Runs with LAK in VASP 6.6.1 were made to find the biaxial strain in the (0001) plane at which LuYAl2O6 (P-3m1) had a band gap of 4.39 eV, within 0.01 eV. Structural relaxation had been done earlier with PBE, and those structures were used as input. The workflow allowed runs at -1, 0, +1 and +2 % and at no other settings.

The first run, at 0 %, gave 4.57 eV. Being too high, the first result alone did not indicate which way to move. A second run at +1 % gave 4.48 eV.

From the last two runs, a linear estimate placed the target near +2.0 %. The nearest available setting, +2 %, gave 4.39 eV. With the result within the tolerance around the target of 4.39 eV, the search was complete after three runs.